## Finding among crystals of space group R-3m a crystal with a given minimum direct gap

The target is a minimum direct gap of 1.5 eV, within 0.1 eV, and the candidates are 9 crystals of space group R-3m. Calculations with LDA in CP2K 2026.2 are run for one candidate after another. Before these calculations, the structures had been relaxed with a different method, r2SCAN.

Each candidate's mean atomic mass is already known. The table below lists these values.

```
candidate,mean atomic mass (u)
ZrTiO4,33.8
MgCdSe2,73.7
CaZnO2,34.4
B6O,11.6
YSc2GaN4,38.1
GaCuO2,41.3
YSc2InN4,43.7
Mg4Zn3O7,29.0
MgZn4O5,36.6
```

For crystals of space group R-3m, earlier results indicate that the minimum direct gap is mostly smaller where the mean atomic mass is higher. The search uses this to decide which candidate to try.

The first calculation is for MgCdSe2. Its minimum direct gap comes out as 0.5 eV. The result is below the target. The search therefore moves to a crystal with a lower mean atomic mass, YSc2InN4 (43.7 u), which gives 1.5 eV. This value matches 1.5 eV within the tolerance, so this crystal is the one that was looked for.